Which of 12 crystals with the half-Heusler structure reaches an elastic constant C44 of 35.2 GPa, within 3.0 GPa? We answer this with PBE in GPAW 26.7.0, calculating one candidate at a time.

Earlier calculations supply these values of the formation energy for the candidates:

```
candidate  formation energy (eV/atom)
GaCuSi                         0.1129
HfPtSi                        -0.9819
PtMoSi                         0.0717
AlGaAu                        -0.3347
LiMgSn                        -0.1065
MgAuSn                        -0.4574
CoPdSi                        -0.3698
HfNiGe                        -0.7427
GaAgSi                         0.1678
AlCoCu                         0.2250
LuAuSn                        -0.7922
TiFeP                         -0.6914
```

The search draws on a trend from earlier results: crystals with the half-Heusler structure with a higher formation energy mostly have a lower elastic constant C44.

1. The search begins with GaAgSi, which gives 0.1 GPa.
2. Too low, so we choose AlGaAu, whose formation energy is lower at -0.3347 eV/atom. Its result is 36.2 GPa.

This crystal reaches the target of 35.2 GPa within the tolerance, and the search stops.